The aim is to find which of 12 crystals that contain nitrogen has a Young's modulus of 52 GPa, within 8 GPa. The Young's modulus is calculated with PET-OMat-S in UPET, one candidate at a time.

The table below gives the volume per atom of each candidate, taken from earlier calculations.

| candidate | structure | volume per atom (Å³) |
|---|---|---|
| V2SiN | P4/mmm | 11.85 |
| Hf3Ti2NbN6 | Amm2 | 10.94 |
| Ga2PN | P-4m2 | 15.96 |
| Ti3CrN4 | P-6m2 | 9.37 |
| TiNbCN | I-4m2 | 10.67 |
| AlGa2In3N6 | Cm | 13.57 |
| Hf5TiN6 | P2/m | 11.37 |
| VFe2N3 | P-3m1 | 8.39 |
| Cr3W2N5 | P-6m2 | 9.27 |
| Hf3RuN2 | Cc | 14.20 |
| ZrTa2N3 | P-6m2 | 11.46 |
| Au4N3Cl3 | C2 | 19.86 |

Previous work on crystals that contain nitrogen indicates that a larger volume per atom usually accompanies a lower Young's modulus. This relation helps decide which candidate to try next.

1. Starting with ZrTa2N3, we obtain 332 GPa.
2. The result lies above the target, so the next choice is Au4N3Cl3, with a larger volume per atom of 19.86 Å³. This gives 53 GPa.

This crystal meets the requirement, and the search is complete after two runs.